At what strain along [010] under uniaxial stress would the uniaxial stress of Ga3InN4 (Pm) reach 3.31 GPa, within 0.40 GPa? Calculations with PET-OMAD-S in UPET 0.3.1 were used to find out. Only a fixed set of settings was available for the simulations: -2, -1, +1 and +2 %.

The initial run was made at +1 % and gave 2.25 GPa.

The value so far was too low. Since more stretching needs more tensile stress, the next run used +2 %, which gave 4.35 GPa. Although 3.31 GPa fell between the values for +1 % and +2 %, neither was within the tolerance, and no setting lay between them. +2 % was the closer, giving 4.35 GPa. A straight-line estimate between the pair placed the target at about +1.5 %.